A crystal with a chosen maximum gap near the Fermi level among bismuth-doped crystals

The question is which of 11 bismuth-doped crystals has a maximum gap near the Fermi level of 1.526 eV, to within 0.060 eV. We answer it with r2SCAN+D3(BJ)-ATM calculations in the unnamed code, one candidate at a time.

Earlier calculations report the change in volume per atom of all candidates, and the table below summarises these values.

```
candidate,crystal structure,defect,change in volume (%)
Ge2SnO6,C2,"Bi-doped, cell of 36 atoms",1.27
ZrGeTe4,Cmc2_1,"Bi-doped, cell of 36 atoms",-0.55
Ca3SiO,Imma,"Bi-doped, cell of 40 atoms",0.81
GaS,R-3m,"Bi-doped, cell of 52 atoms",1.81
InSiTe3,P-31m,"Bi-doped, cell of 30 atoms",-0.20
HfS2,CdI2 type,"Bi-doped, cell of 27 atoms",0.99
CdSnO3,Pnma,"Bi-doped, cell of 40 atoms",2.06
As2Te3,R-3m,"Bi-doped, cell of 35 atoms",-1.01
CdCu2SnSe4,I-42m,"Bi-doped, cell of 32 atoms",1.29
ScTaO4,P2/c,"Bi-doped, cell of 24 atoms",1.97
AlAs,zinc blende,"Bi-doped, cell of 54 atoms",1.28
```

For bismuth-doped crystals, earlier results link a larger change in volume per atom to a larger maximum gap near the Fermi level in most cases, which directs the search. For Bi-doped AlAs, the first candidate, we obtain a maximum gap near the Fermi level of 1.622 eV. This is too high, so we turn to a crystal with a smaller change in volume per atom: Bi-doped Ge2SnO6, with 1.27 %, gives 1.622 eV. Since the result is too high, the next candidate has a smaller change in volume per atom. For Bi-doped HfS2 (0.99 %), we obtain 1.552 eV. This crystal is the one sought, and the search ends.